Control of the maximum zone-centre vibration frequency of AlAs (zinc blende) by the share of As replaced by Sb

We ask at which share of As replaced by Sb the maximum zone-centre vibration frequency of AlAs (zinc blende) reaches 341 cm⁻¹ within 2 cm⁻¹, and answer this with PET-OMat-S calculations in UPET. We compute this quantity only at 0, 25, 50, 75 and 100 %.

The first run, at 25 %, gives 372 cm⁻¹.

A second run at 50 % gives 357 cm⁻¹. It is needed because the first value is too high and one run does not show which way to move.

A linear estimate from the last two runs puts the target near 77 %, so we run at 75 %, the closest available setting, and obtain 340 cm⁻¹.

The result meets the tolerance, and no further runs are needed.